### Search among crystals of two elements for a target minimum direct gap

Objective: a minimum direct gap of 6.83 eV ± 0.20 eV among 8 crystals of two elements. Method: revPBE+D3(BJ) in CP2K 2026.2, one candidate per run.

Table of formation energies for all candidates, taken from earlier calculations:

```
candidate  structure  formation energy (eV/atom)
RbBr       rock salt                     -2.0425
MgF2        fluorite                     -3.3219
MgF2            Imma                     -3.2077
CdSe        wurtzite                     -0.5417
GaSe        P6_3/mmc                     -0.5820
ZnTe        wurtzite                     -0.4424
CdS        rock salt                     -0.7358
CdS         wurtzite                     -0.7212
```

The choice of candidates follows a trend seen earlier for crystals of two elements. Where the formation energy is higher, the minimum direct gap is mostly smaller. Run 1: RbBr, 4.46 eV. The result is too low. MgF2 (Imma), with a lower formation energy (-3.2077 eV/atom), follows and gives 6.51 eV. Since the result is below target, MgF2 (fluorite) is chosen for its lower formation energy of -3.3219 eV/atom. It gives 6.94 eV. That matches the target of 6.83 eV, so this crystal is the one sought. The search is complete after three runs.